Matching a required uniaxial stress of FeNiB2 (Pmn2_1) through the strain along [100] under uniaxial stress

I wanted to know at which strain along [100] under uniaxial stress the uniaxial stress of FeNiB2 (Pmn2_1) would come to 3.97 GPa, within 0.30 GPa. This was worked out with PBE calculations in VASP 6.6.1. Because runs were possible at -1.5, -0.75, +0.75 and +1.5 % only, the search was restricted to this set of settings.

A first run was made at +0.75 %. It gave 1.82 GPa. At this point the value was too low. From physics, more stretching needs more tensile stress. Following this, +1.5 % was run next and gave 3.79 GPa. As this was close enough to 3.97 GPa, the search was finished.